At what pressure does the lattice parameter a of SiO2 (rutile) reach 4.191 Å, within 0.004 Å? Calculations with rigid-ion Morse in LAMMPS 22 Jul 2025 answer this. The choice of settings is fixed. Calculations can be done at 0, 4, 8 and 16 GPa, and at no other values.

The search begins at 4 GPa, with a result of 4.250 Å. We know that pressure usually shortens the lattice parameters. The current value is too high. This points to 16 GPa as the next setting. The result is 4.190 Å. This is within the tolerance. The search ends. An interpolation between runs suggests exactly 4.191 Å at roughly 15.80 GPa.